At which volume per atom does the pressure of Mo (Pm-3m) come to 7.2 GPa, within 0.9 GPa? Calculations with BLYP in VASP 6.6.1 answer this. Runs can only be set up at the following settings: 17.718, 18.457, 19.195 and 19.933 Å³.

The search begins at 19.933 Å³, which gives -11.2 GPa. So far the result is too low, and it is known that a smaller volume means a higher pressure. The search therefore continues with 18.457 Å³ and obtains -0.1 GPa. Next, a linear estimate from the last two runs gives about 17.49 Å³, so the run is made at 17.718 Å³. It gives 7.5 GPa. This result lies within the tolerance, and the search ends here.